The question here is at which biaxial strain in the (001) plane the density of Zn4PdPt3 (Pmm2) reaches 13.205 g/cm³, within 0.005 g/cm³. We answer it with calculations using SevenNet-l3i5 in SevenNet. Keep in mind that runs exist for 0, +0.75, +1.5 and +2.25 % only.

At +2.25 %, the first run gives 13.175 g/cm³.

Given that the value is too low and that stretching a crystal usually lowers its density, the appropriate next setting is +0.75 %. It yields 13.235 g/cm³.

A straight line through the last two runs reaches the target at about +1.50 %. The nearest setting available is +1.5 %, which gives 13.204 g/cm³.

The result lies within the tolerance, and no further runs are needed.